### Picking out one of the crystals of space group C2/m by its transverse speed of sound

The search covers 9 crystals of space group C2/m, looking for a transverse speed of sound of 4.98 km/s within 0.10 km/s, and each candidate is calculated individually with MACE-MPA-0 in MACE.

From earlier calculations, the mean nearest-neighbour distance of each candidate is already known:

| candidate | mean nearest-neighbour distance (Å) |
|---|---|
| Sn4TeSeS2 | 2.9873 |
| W2MoSi6 | 2.6105 |
| CsLaNi4As4 | 2.5314 |
| LaYRu4Sb4 | 2.7326 |
| LaYRu4As4 | 2.5976 |
| LaYRu4P4 | 2.5123 |
| Sc3Al2InN6 | 2.1178 |
| Li2ScAsS4 | 2.5983 |
| Y3Sc2GaN6 | 2.2750 |

In earlier results for crystals of space group C2/m, those with a larger mean nearest-neighbour distance have mostly had a lower transverse speed of sound, and this guides the choice here.

Li2ScAsS4 was calculated first and gives a transverse speed of sound of 3.44 km/s.

The result is too low, so a crystal whose mean nearest-neighbour distance is smaller comes next. That is Y3Sc2GaN6 (2.2750 Å), which gives 4.15 km/s.

As the result lies below the target, the search continues with Sc3Al2InN6, where the mean nearest-neighbour distance is smaller at 2.1178 Å, and obtains 5.04 km/s.

This is the one we were after, which ends the search after three runs.